# Matching a prescribed mean nearest-neighbour distance within a set of crystals that contain hydrogen

This section seeks, among 10 crystals that contain hydrogen, one whose mean nearest-neighbour distance is 1.48 Å within 0.03 Å. Each candidate is calculated in turn with PBE in the unnamed code.

The following table gives the known mean atomic mass of every candidate.

```
candidate           mean atomic mass (u)
Ba2H3S6N (P-62m)                    40.3
Ag3HBr2 (P-3m1)                     80.7
Fe2P3H3O9 (P6_3/m)                  20.7
GaHO2 (Pmn2_1)                      25.7
FeNiH4 (Cmmm)                       19.8
FeHO2 (Pnma)                        22.2
SnH5CI3N2 (Amm2)                    45.4
KNaH2SeS (Pm)                       29.2
RbPH2O4 (I-42d)                     22.8
FeHSe2 (P-1)                        53.7
```

Among crystals that contain hydrogen, a higher mean atomic mass has mostly gone with a larger mean nearest-neighbour distance in earlier results, and the choice of candidates follows this.

A first calculation for Ba2H3S6N yields 1.79 Å. With the value too high, RbPH2O4 follows, having a lower mean atomic mass of 22.8 u. It gives 1.48 Å. This crystal is therefore the one that was sought.